The density of AlW3C2 (P6_3/mmc) is to reach 13.598 g/cm³ within 0.009 g/cm³. The strain along [0001] under uniaxial stress needed is found by calculations with PBEsol in VASP. Of all settings, only -2.4, -1.6, -0.8 and 0 % can be used for runs.

The first run, at 0 %, gives 13.531 g/cm³. The value so far is too low. Since stretching a crystal usually lowers its density, the next setting is -0.8 %, which gives 13.573 g/cm³.

A straight line through the last two runs reaches the target at about -1.28 %. The nearest available setting, -1.6 %, gives 13.616 g/cm³. Search ended without a match. Results for the adjacent settings -1.6 % and -0.8 % enclose 13.598 g/cm³ but are outside tolerance. -1.6 % comes closest with 13.616 g/cm³, and a straight line between the two crosses the target near -1.27 %.